Which of the 9 crystals of space group I4_1/amd has a volume per atom of 19.986 Å³, within 0.900 Å³? To answer this, candidates were calculated one after another with PBE in the unnamed code.

Below, the candidates are listed together with their previously known mean atomic mass.

```
candidate  mean atomic mass (u)
Ta                       180.95
Sr2Tl                    126.54
B2P                       17.53
SiS4                      31.27
RbGe2                     76.91
F                         19.00
Mo2Si                     73.33
B                         10.81
Y                         88.91
```

For crystals of space group I4_1/amd, previous calculations indicate that those with a higher mean atomic mass mostly also have a larger volume per atom, and the next candidate was chosen on this basis. The initial candidate was Y, whose volume per atom came out at 33.497 Å³. With the result above the target, the search moved to SiS4, whose mean atomic mass is lower at 31.27 u, and obtained 20.203 Å³. As the value lies within the tolerance, this is the crystal sought, found after two runs.